From 10 crystals of space group P3m1, find one with a minimum direct gap of 2.68 eV, to within 0.08 eV. Candidates are calculated singly with HSE06 in VASP 6.6.1. From earlier calculations, the candidates have the volumes per atom shown in the table.

| candidate | volume per atom (Å³) |
|---|---|
| Al3Ga2InAs6 | 23.7 |
| AlAgTe2 | 26.9 |
| Al3Ga2InSb6 | 30.1 |
| Zr2HfSiC4 | 14.7 |
| GeSiC2 | 11.0 |
| Al3Ga2InP6 | 21.2 |
| Mg4ZnHgAs4 | 20.9 |
| Al5InN6 | 11.2 |
| Al2Ga4Sb3P3 | 24.5 |
| Al3Ga2InN6 | 11.5 |

To choose the next candidate, use the trend seen earlier for crystals of space group P3m1: those with a larger volume per atom mostly have a smaller minimum direct gap. Starting with Zr2HfSiC4, the result is 1.68 eV. Since the value is too low, the search moves to a smaller volume per atom. The choice is GeSiC2 (11.0 Å³), which gives 4.29 eV. By a linear estimate from the last two results, the target lies at a volume per atom near 13.3 Å³. Closest among the rest is Al3Ga2InN6, at 11.5 Å³, which gives 2.61 eV. Match found. The search is complete after three runs.